We look for the biaxial strain in the (0001) plane that brings the volume per atom of BiSbTe2Se (R3m) to 31.460 Å³, to within 0.050 Å³, with PBE+D3(BJ) calculations run in Quantum ESPRESSO. Calculations are limited to the settings 0, +1.2, +2.4 and +3.6 %.

We start at 0 % and obtain 30.547 Å³. The current result is too low. Because stretching a crystal usually gives it more volume, the step goes to +2.4 %. It gives 31.182 Å³.

A straight line through the last two results points to roughly +3.5 %. We take +3.6 %, the nearest setting available, and get 31.480 Å³. That meets the target 31.460 Å³ within the tolerance. Search complete after three runs.